Among 9 films with (010) faces, we seek one whose ionisation energy equals 4.796 eV within 0.030 eV, evaluating the candidates one after another with PBE+D3(BJ) in SIESTA. The calculations start from structures that had already been relaxed with PBE. Earlier calculations provide the band gap for every candidate, as summarised below.

```
candidate        crystal structure   film  band gap (eV)
GaAlSb2(010)                Pmc2_1  7.6 Å            0.8
Ca4LiGaAs4(010)                 Cm  6.4 Å            0.4
Ga5Sb2As3(010)                  Cm  8.4 Å            1.0
AlGa2Sb2As(010)               Imm2  4.3 Å            1.2
Al4SbAsP2(010)                  Cm  4.1 Å            2.0
Sb4Te5Se(010)                   Cm  8.5 Å            0.9
In5As2P3(010)                   Cm  8.6 Å            1.2
GaIn2Sb2As(010)                 Cm  9.0 Å            0.9
Al3BP4(010)                     Cm  5.6 Å            0.7
```

Among films with (010) faces, a larger band gap has mostly gone with a higher ionisation energy in earlier results, which helped direct the search.

Starting with GaIn2Sb2As(010), the calculated ionisation energy is 4.614 eV. With the result too low, the search moves to Ga5Sb2As3(010), whose band gap of 1.0 eV is larger, and obtains 4.697 eV. The result is below the target, so AlGa2Sb2As(010), with a larger band gap of 1.2 eV, is calculated next and gives 4.787 eV. Since this result lies within the tolerance, the crystal is the one sought, and no further candidates were needed.